## Determination of the biaxial strain in the (100) plane at which Mg2SiSnN4 (I-4) attains a given band gap

Calculations with PBE in VASP are used to determine the biaxial strain in the (100) plane at which the band gap of Mg2SiSnN4 (I-4) equals 2.049 eV, within 0.008 eV. Only a limited set of settings is available for the calculations, namely -1.5, -0.75, 0, +0.75 and +1.5 %.

A starting value of 2.018 eV is obtained at 0 %. As the result lies too low and one run gives no direction, a second calculation is carried out at +0.75 %. It yields 1.969 eV.

The linear estimate from the last two runs is about −0.47 %. Since −0.75 % is the nearest available setting, it is chosen, and it gives 2.046 eV. The required value, 2.049 eV, is reproduced within the tolerance, and the search is concluded.